## Which of the crystals that contain oxygen meets a set shear modulus

We search 11 crystals that contain oxygen for one with a shear modulus of 55.3 GPa, within 3.0 GPa, computing candidates one by one with MACE-MPA-0 in MACE. The table below lists the formation energy for each candidate, as known from earlier calculations.

```
candidate            formation energy (eV/atom)
BaSrZrSnO6 (P4/nmm)                      -2.848
Ti2TaRuO8 (Immm)                         -2.638
TaSeO (Cmmm)                             -1.574
MgTeO (R3)                               -1.360
LuGa3O6 (Cm)                             -2.444
BaCaTa2O6 (P4/mmm)                       -2.957
Li8TiSnO8 (Amm2)                         -2.243
RbKSn2O3 (R-3m)                          -1.556
La2TiCuO6 (Fm-3m)                        -2.821
Y4P2O3 (P-6m2)                           -2.444
Lu2Si2O7 (Fd-3m)                         -3.312
```

The choice is guided by earlier results for crystals that contain oxygen: where the formation energy is higher, the shear modulus is mostly lower.

Starting from MgTeO, the calculated shear modulus is 10.8 GPa. Too low. Moving to a lower formation energy, we try Li8TiSnO8 (-2.243 eV/atom) and get 42.2 GPa. The linear estimate from the last two results is a formation energy of about -2.611 eV/atom. Ti2TaRuO8, with -2.638 eV/atom, is nearest among those left and gives 85.8 GPa. The value lies above the target. Next is LuGa3O6, whose formation energy of -2.444 eV/atom is higher, and it gives 56.3 GPa. The search is therefore over: this crystal meets 55.3 GPa.